Adjustment of strain along [001] under uniaxial stress to meet a density specification for Be12Pt (I4/mmm)

This memo reports a search for the strain along [001] under uniaxial stress at which Be12Pt (I4/mmm) has a density of 4.53 g/cm³, to within 0.01 g/cm³. All runs use PBE in the unnamed plane-wave code. Only the following settings can be checked: 0, +0.75, +1.5 and +2.25 %.

Run 1 was made at +2.25 % and gave 4.50 g/cm³. Current result: too low. It is known that stretching a crystal usually lowers its density. That points to +0.75 %, which gives 4.56 g/cm³. On a linear estimate the target lies at about +1.50 %. Running at the nearest available setting, +1.5 %, yields 4.53 g/cm³. This lies within tolerance of the target of 4.53 g/cm³, and the search ends after three runs.